The aim is to find the biaxial strain in the (001) plane that brings the in-plane stress of SnSeS (Cm) to -1.43 GPa, to within 0.10 GPa. Calculations use PET-OMat-S+D3(BJ) in UPET 0.3.1. The available settings are -2, -1, +1 and +2 %, and runs are limited to these.

Starting at +1 %, the calculation yields 0.68 GPa. The value so far is too high. Since more stretching needs more tensile stress, the next run uses -1 %, which gives -0.68 GPa.

The linear estimate from the last two runs is about -2.1 %. At -2 %, the nearest setting available, the result is -1.49 GPa. This lies within the tolerance of the target, so the search ends after three runs.